# On the share of Ge replaced by P required for a given distance to the site's neighbours of Si3Ge5Sn2 (Imm2)

For Si3Ge5Sn2 (Imm2), the share of Ge replaced by P is sought at which the distance to the site's neighbours comes to 2.3425 Å, within 0.0060 Å. Each run is a calculation with PBE in GPAW. The set of settings at which calculations were possible is limited to 0, 4, 10 and 20 %.

A first run is made at 10 %, giving 2.3968 Å. The value lies above the target. To establish the direction in which to proceed, a second run is made at 4 %, with the result 2.4182 Å. A linear estimate from the last two runs places the target near 25.2 %. The closest setting that can be used is 20 %, and there the value is 2.3443 Å. The result is therefore within the tolerance, and the search concludes.